Mean nearest-neighbour distance of MgCdS2 (R3m) versus biaxial strain in the (0001) plane: search for a target value

We search for the biaxial strain in the (0001) plane that brings the mean nearest-neighbour distance of MgCdS2 (R3m) to 2.5085 Å, within 0.0010 Å, using PET-OMat-S calculations in UPET. Results can be obtained for -2, -1, 0, +1 and +2 %, but not for intermediate or other settings.

At 0 %, the first run yields 2.4936 Å. The result so far is too low. The search continues on the side indicated by the fact that stretching a crystal usually moves its atoms apart, with +1 % giving 2.5012 Å. By linear estimate from the last two runs, the target lies at about +2.0 %. The run at +2 %, the nearest setting available, gives 2.5082 Å. This satisfies the target within tolerance, and the search ends.